# Identification of a crystal with a specified formation energy among crystals that contain sodium

From a set of 10 crystals that contain sodium, a crystal with a formation energy of -0.397 eV/atom, allowing a deviation of 0.070 eV/atom, is to be found. Each candidate is calculated individually in VASP at the PBE level.

Earlier calculations provide the mean nearest-neighbour distance for each candidate. These values are collected below.

| candidate | structure | mean nearest-neighbour distance (Å) |
|---|---|---|
| NaInBr4 | R-3m | 2.8221 |
| NaPt2 | cubic Laves | 2.8326 |
| NaLiNbO2 | Cm | 2.1163 |
| KNaLa2Sn4O12 | Pmm2 | 2.2026 |
| Na4Hg2SbAs | Amm2 | 3.0513 |
| KNaAu2 | P4/mmm | 3.1560 |
| Na4B2O5 | C2/c | 1.7370 |
| Na2LiN3O6 | Imm2 | 1.5584 |
| NaBr | NiAs type | 3.0455 |
| CsNaCd8As6 | Pmmm | 2.8908 |

Candidates are selected using a trend found in earlier results for crystals that contain sodium: those with a larger mean nearest-neighbour distance mostly have a higher formation energy.

The calculation of Na2LiN3O6 is carried out first and gives -0.889 eV/atom. This result is below the target, so a crystal with a larger mean nearest-neighbour distance is taken next: NaLiNbO2, whose mean nearest-neighbour distance is 2.1163 Å. It gives -1.689 eV/atom. The result for NaLiNbO2 moved away from the target, contrary to the rule of thumb, which shows that the mean nearest-neighbour distance is not the only factor. The search is continued. A larger mean nearest-neighbour distance is sought in the next candidate because the last result lies below the target. This leads to Na4Hg2SbAs, with 3.0513 Å, which gives -0.254 eV/atom. Drawing a straight line through the last two points, the target should sit near a mean nearest-neighbour distance of 2.9581 Å. CsNaCd8As6 is nearest among those left, with 2.8908 Å, and comes out at -0.191 eV/atom. The calculation of CsNaCd8As6 does not follow the rule of thumb, as the result moved away from the target. Other factors besides the mean nearest-neighbour distance are thus involved, and the search continues. A smaller mean nearest-neighbour distance is sought in the next candidate because the last result lies above the target. This leads to NaPt2, with 2.8326 Å, which gives -0.364 eV/atom. This is within the tolerance around the target of -0.397 eV/atom, so this crystal is the one sought. The search is ended after five runs.